Adjustment of biaxial strain in the (0001) plane to meet an in-plane stress specification for Ge2Bi2Te5 (R3m)

The task is to locate the biaxial strain in the (0001) plane at which Ge2Bi2Te5 (R3m) reaches an in-plane stress of -0.4 GPa, with a tolerance of 0.1 GPa. Calculations were done with rev-vdW-DF2 in VASP. Runs are available only at -1, -0.5, +0.5 and +1 %.

First, at +0.5 %: 0.4 GPa. Current result: too high. It is known that more stretching needs more tensile stress. That points to -1 %, which gives -0.7 GPa. A straight line through the last two runs reaches the target at about -0.59 %. The nearest available setting is -0.5 %, which gives -0.4 GPa. Since this is within tolerance, the search ends after three runs.

All runs described above are listed below in the order they were made.

```json
[
  {"strain (%)": 0.5, "in-plane stress (GPa)": 0.4},
  {"strain (%)": -1, "in-plane stress (GPa)": -0.7},
  {"strain (%)": -0.5, "in-plane stress (GPa)": -0.4}
]
```